### Crystals that contain caesium: selection by minimum direct gap

The question addressed was which of 12 crystals that contain caesium would have a minimum direct gap of 2.0 eV with a tolerance of 0.2 eV. Calculations with B3PW91 in PySCF 2.15.1 were performed on one candidate at a time. Structural relaxation had been carried out separately, with PBEsol, prior to these calculations.

The following table gives the mean atomic mass of each candidate, which was known before the search began.

| candidate | mean atomic mass (u) |
|---|---|
| CsF (rock salt) | 76 |
| CsF (CsCl type) | 76 |
| CsRbIBr (P4/mmm) | 106 |
| CsTiCuN2 (P-4m2) | 54 |
| CsRbCl2 (P-3m1) | 72 |
| CsSrI3 (cubic perovskite) | 120 |
| CsF (zinc blende) | 76 |
| CsRbI2 (P-3m1) | 118 |
| CsF (P6_3/mmc) | 76 |
| CsBaI3 (cubic perovskite) | 130 |
| CsRbBr2 (P-3m1) | 95 |
| CsPbI3 (cubic perovskite) | 144 |

Earlier results for crystals that contain caesium showed that those with a higher mean atomic mass mostly had a smaller minimum direct gap, and this guided the choice of candidates.

1. Starting with CsRbBr2, the calculation gave 6.1 eV.
2. Being too high, the result led to the choice of CsBaI3, a crystal with a higher mean atomic mass of 130 u, which yielded 4.9 eV.
3. To lower the result, a candidate with a higher mean atomic mass was selected, namely CsPbI3 (144 u). It gave 1.9 eV.

At 1.9 eV, the result for CsPbI3 met the target of 2.0 eV. In total, three runs had been made.